The goal is to find the pressure that gives AlB3N4 (C2/m) a minimum direct gap of 3.621 eV, within 0.050 eV. Calculations with HSE06@PBE in GPAW are used for this. The crystal structures had been relaxed with r2SCAN+D3(BJ) before these calculations. We were limited to runs at 0, 2, 4 and 6 GPa.

I started at 0 GPa. This gives 4.478 eV. A value above the target at the end of the range leaves only one direction open. The run with 4 GPa comes next and gives 3.529 eV. The target is bracketed by the runs at 0 GPa and 4 GPa. A run in between, at 2 GPa, gives 3.654 eV. The target of 3.621 eV is met within the tolerance. The search took three runs.

Here are all the runs in the order they were carried out.

```
pressure (GPa)  minimum direct gap (eV)
0                                 4.478
4                                 3.529
2                                 3.654
```